We look for a crystal with a density of 4.543 g/cm³, within 0.040 g/cm³. There are 10 crystals of space group Imm2 that contain sulfur to choose from. Each candidate is calculated on its own, with r2SCAN+rVV10 in the unnamed code. We already know the mean atomic mass of all candidates. The table gives it.

```
candidate   mean atomic mass (u)
Sc2GeTe2S2                  68.8
NbMo3S8                     53.1
ZnCd2S3                     64.4
Cu2GeTeS2                   65.2
Cd4HgS5                     81.1
Zn5TeSe3S                   72.3
Hg5TeSe3S                  140.0
Mg5TeSe3S                   51.8
Cd5TeSe3S                   95.9
Nb3MoS8                     52.6
```

Earlier results for crystals of space group Imm2 that contain sulfur show a pattern. Those with a higher mean atomic mass mostly have a higher density. This guides our choice.

Candidate 1 is Mg5TeSe3S. We get a density of 3.233 g/cm³. The result is too low. Next comes a crystal with a higher mean atomic mass. We take Cd4HgS5 (81.1 u) and get 5.353 g/cm³. From the last two points, a straight line suggests a mean atomic mass near 69.9 u. We take Sc2GeTe2S2, which has 68.8 u. The result is 4.617 g/cm³. The linear estimate for the mean atomic mass is about 67.6 u. No crystal left matches it exactly. Cu2GeTeS2 comes closest with 65.2 u and gives 5.266 g/cm³. Cu2GeTeS2 gives a result further from the target. This contradicts the rule of thumb. Other things besides the mean atomic mass matter. We keep searching. Because the last result is too high, the search moves to a crystal with a lower mean atomic mass, namely Nb3MoS8 (52.6 u). The result is 4.517 g/cm³. This value is close enough to 4.543 g/cm³. We have found our crystal.